Which of 10 sheets that contain tellurium has a minimum direct gap of 2.48 eV, within 0.05 eV? The minimum direct gap is calculated with LDA in the unnamed plane-wave code, one candidate at a time. Earlier calculations already give the mean nearest-neighbour distance of each candidate. The table below lists them.

| candidate | form | mean nearest-neighbour distance (Å) |
|---|---|---|
| AsTeCl | single layer | 2.37 |
| Y2Te2Se | single layer | 2.93 |
| P2Te2Se | single layer | 2.67 |
| As2Te3 | 3 layers | 2.72 |
| BiTeCl | single layer | 2.73 |
| Sc3BiTe5Se | 2 layers | 2.78 |
| WTe2 | single layer | 2.69 |
| Sb4Te4SeS | single layer | 2.80 |
| GaTeCl | single layer | 2.31 |
| Bi2Te2Se | 2 layers | 3.02 |

Earlier results for sheets that contain tellurium show a pattern. Those with a larger mean nearest-neighbour distance mostly have a smaller minimum direct gap. That helps steer the search.

1. First up is Sc3BiTe5Se, with a result of 0.25 eV.
2. That is too low, so the next candidate should have a smaller mean nearest-neighbour distance. The choice is GaTeCl, whose mean nearest-neighbour distance is 2.31 Å. It gives 2.45 eV.

The result falls within the tolerance. This is the crystal the search set out to find.